The question was which of 12 crystals that contain zinc had a band gap of 1.38 eV, within 0.06 eV. I calculated the band gap for one candidate at a time with PBE in GPAW. The crystal structures had been relaxed with r2SCAN before these calculations. Here is the mean atomic mass for each candidate, which was known beforehand.

```
candidate      structure  mean atomic mass (u)
ZnTe           rock salt                  96.5
ZnGeAs2              R3m                  72.0
MgZn3O4               Pm                  35.6
Na6ZnSe2S2        Cmc2_1                  38.7
ZnCd9Hg2S12           Cm                  77.6
Zn4CdSe4S           Imm2                  72.2
Zn3CdO4            I-42m                  46.6
CaZn2Sb2           P-3m1                  82.9
ZnSnO3               R3c                  46.4
MgZn2        cubic Laves                  51.7
Zn4Se3S            P-43m                  66.3
Zn3HgS4             P3m1                  65.6
```

In earlier results for crystals that contain zinc, the band gap was mostly smaller when the mean atomic mass was higher, which I used to pick the next candidate.

1. I started with Zn3CdO4, which gave 0.29 eV.
2. Since the value was too low, I went for MgZn3O4, with a lower mean atomic mass of 35.6 u. It came out at 1.34 eV.

After two runs, MgZn3O4 gave 1.34 eV, which was within tolerance.